This entry records the search for the biaxial strain in the (100) plane at which the mean nearest-neighbour distance of Ta2NbVO10 (Pm) reaches 1.858 Å, within 0.002 Å. Each run is an r2SCAN calculation performed in VASP. Calculations are available only at the following settings: -1, 0, +1 and +2 %.

Starting at 0 %, the value obtained is 1.834 Å. So far the result is too low. It is known that stretching a crystal usually moves its atoms apart. The search therefore moves to +1 %, which yields 1.846 Å. The straight line defined by the last two runs meets the target at approximately +2.0 %. The next run is therefore made at +2 %, the nearest available setting, giving 1.858 Å. This lies within the tolerance around the target of 1.858 Å, and the search ends after three runs.